**Finding the biaxial strain in the (0001) plane that gives Zn2CdHgSe4 (P3m1) a set mean nearest-neighbour distance**

Target: a mean nearest-neighbour distance of 2.520 Å for Zn2CdHgSe4 (P3m1), within 0.001 Å. Calculations with PET-OMAD-S in UPET search over biaxial strain in the (0001) plane. Only the settings 0, +1, +2 and +3 % are available for runs.

The search starts at +3 % and gets 2.530 Å. So far the result is too high, and stretching a crystal usually moves its atoms apart. The search therefore moves to +2 %: 2.524 Å. On a straight line through the last two points, the target lies at about +1.3 %. A run at the nearest setting, +1 %, gives 2.518 Å. No available setting hits 2.520 Å. The results for the neighbours +1 % and +2 % bracket it without either falling within tolerance. The best is +1 % at 2.518 Å. Linear interpolation estimates about +1.3 %.